Finding the strain along [0001] under uniaxial stress that gives MgCdS2 (P3m1) a target mean nearest-neighbour distance

Which strain along [0001] under uniaxial stress gives MgCdS2 (P3m1) a mean nearest-neighbour distance of 2.464 Å, within 0.001 Å? We address this with PBEsol calculations in VASP. Calculations are available only at -1.5, 0, +1.5 and +3 %.

The initial setting is +3 %. It yields 2.481 Å. The result to date is too high. The next step follows from the fact that stretching a crystal usually moves its atoms apart. Setting +1.5 % gives 2.475 Å. A linear estimate from the last two runs points to about −1.3 %. We run the closest available setting, −1.5 %. This yields 2.464 Å. This is within the tolerance, so no further run is needed.